A value of the pressure is looked for at which the mean nearest-neighbour distance of Ti6GaPb (P-6m2) lies within 0.0030 Å of 2.8234 Å. The calculations are done in UPET with PET-MAD-S 1.6. Runs are restricted to a fixed set of settings, namely 0, 2, 4 and 8 GPa.

A value of 2.8838 Å is found in the first run, which is made at 0 GPa.

The result obtained so far is too high. This can be corrected by using the fact that pressure usually brings the atoms closer together. On that basis 2 GPa is chosen, giving 2.8693 Å.

A straight line through the last two runs reaches the target at about 8.3 GPa. The nearest setting available is 8 GPa, where 2.8225 Å is obtained.

The difference from the target, 2.8234 Å, is now within the tolerance, so the search can be ended.